Among 8 crystals that contain silicon, we look for one whose basal-plane phonon-limited electron mobility at 300 K comes to 924 cm²/(V s), allowing 30 cm²/(V s) either way. We calculate the basal-plane phonon-limited electron mobility at 300 K with PBEsol in Quantum ESPRESSO, one crystal at a time. Mobilities combine HSE06 bands (VASP) with GGA electron–phonon couplings (Quantum ESPRESSO). Here are the candidates together with their effective electron masses, taken from earlier calculations.

```
candidate,electron mass (mₑ)
SiO2 (rutile),0.44
SiC (wurtzite),0.35
SiS2 (I-42d),0.50
TiSiC2 (P-4m2),0.50
ZnSiN2 (R3m),0.23
SiC (P-6m2),0.38
BaAlSiH (P3m1),0.27
ZnSiN2 (P3m1),0.24
```

Earlier calculations on crystals that contain silicon show a trend that guides our choice: crystals of this kind with a larger effective electron mass mostly have a lower basal-plane phonon-limited electron mobility at 300 K.

We begin the search with TiSiC2. The result is 290 cm²/(V s).

Too low. So the next pick has a smaller effective electron mass. SiC (wurtzite), with 0.35 mₑ, gives 1303 cm²/(V s).

A straight line through the last two results puts the target at an effective electron mass of about 0.41 mₑ. Of the candidates left, SiC (P-6m2) comes nearest, with 0.38 mₑ, and it gives 917 cm²/(V s).

The result for SiC (P-6m2), 917 cm²/(V s), meets the target of 924 cm²/(V s). The search is finished after three runs.